Which of 11 crystals that contain titanium has a density of 7.95 g/cm³, within 0.20 g/cm³? We calculated the density with HSE12s in the unnamed code, one candidate at a time.

The candidates and their previously known mean atomic mass are as follows.

```
candidate	structure	mean atomic mass (u)
TiO2	rutile	26.62
TiWSi4	F222	57.34
TiMo3N4	P-3m1	48.97
Ti2Pb2O5	P4/mmm	65.57
TiIr3	Cu3Au type	156.13
TiAl3	Cu3Au type	32.20
Ti2N	I4_1/amd	36.58
Ti3In	P4/mmm	64.61
TiSn3O8	Immm	44.33
TiNbSi4	F222	42.19
TiNi6Si4	P-6m2	46.58
```

Earlier results for crystals that contain titanium show that those with a higher mean atomic mass mostly have a higher density. This trend was used to guide the choice among the candidates.

The first candidate, TiIr3, gives a density of 18.53 g/cm³.

As the result exceeds the target, we turned to a crystal with a lower mean atomic mass, namely Ti3In (64.61 u), which yields 5.96 g/cm³.

Fitting a straight line to the last two points, the target corresponds to a mean atomic mass near 79.10 u. Ti2Pb2O5, at 65.57 u, is the nearest candidate left and yields 7.89 g/cm³.

The target is met by Ti2Pb2O5, which gives 7.89 g/cm³.